The search covers 10 crystals that contain manganese and looks for a formation energy of −0.35 eV/atom ± 0.03 eV/atom. Each candidate gets its own PBEsol calculation in VASP.

For every candidate, the mean atomic mass is known in advance:

| candidate | structure | mean atomic mass (u) |
|---|---|---|
| ScMnNi2P2 | Pmc2_1 | 47 |
| Mn3Ga2Co6Si | P-3m1 | 57 |
| BaMnPb2 | I4/mmm | 152 |
| MnFeBi2O6 | R-3 | 62 |
| MnFeNi5Pd | Pmm2 | 64 |
| Mn2CuAsSe4 | Cm | 71 |
| ScMn3S4 | R-3m | 42 |
| Mn3Zn4Fe | P4/mmm | 60 |
| MnS | NiAs type | 43 |
| Hf2MnNi | P4/mmm | 118 |

For crystals that contain manganese, earlier results link a higher mean atomic mass to a higher formation energy in most cases. The search uses this to pick candidates. We start with ScMn3S4. Its formation energy comes out as −0.87 eV/atom. That is too low, so the next candidate has a higher mean atomic mass: Mn2CuAsSe4, at 71 u. It gives −0.15 eV/atom. The result exceeds the target. We move to a lower mean atomic mass and pick Mn3Zn4Fe (60 u), which gives 0.06 eV/atom. Contrary to the guide, the result for Mn3Zn4Fe drifts from the target. The mean atomic mass is only part of the picture. Since the value is too high, we choose ScMnNi2P2, whose mean atomic mass is lower at 47 u. Its result is −0.90 eV/atom. From a straight line through the last two points, the target falls at a mean atomic mass of about 54 u. We take Mn3Ga2Co6Si (57 u), the nearest one left, and get −0.34 eV/atom. That is within the tolerance, so this crystal is the one sought. The search stops here.